We look for a crystal among 12 crystals of the Cu3Au type whose Young's modulus is 90.00 GPa, to within 6.00 GPa. Candidates are calculated one by one with PBE in CP2K 2026.2.

We already have the volume per atom of every candidate from earlier calculations. These values are:

| candidate | volume per atom (Å³) |
|---|---|
| Rh3Ge | 14.415 |
| NiMo3 | 14.598 |
| NbRh3 | 14.842 |
| Pd3Ir | 15.097 |
| HfAl3 | 17.055 |
| ZrAl3 | 17.331 |
| TaHg3 | 20.473 |
| TiAl3 | 15.747 |
| ZrZn3 | 16.907 |
| YZr3 | 24.901 |
| YIn3 | 25.282 |
| MgZr3 | 22.786 |

For crystals of the Cu3Au type, earlier results suggest that a larger volume per atom usually comes with a lower Young's modulus, and the search follows this.

Starting with TaHg3, we obtain 106.02 GPa. The result lies above the target, so the search moves to a larger volume per atom. MgZr3, at 22.786 Å³, gives 103.74 GPa. Since the result exceeds the target, the next choice is YZr3, whose volume per atom of 24.901 Å³ is larger. It yields 69.34 GPa. The search ends here without a match. Judging by the results so far and the rule that guided the search, the crystal we are looking for should have a volume per atom between 22.786 Å³ and 24.901 Å³, but none of the candidates not yet computed falls in that range. The closest result came from MgZr3, at 103.74 GPa.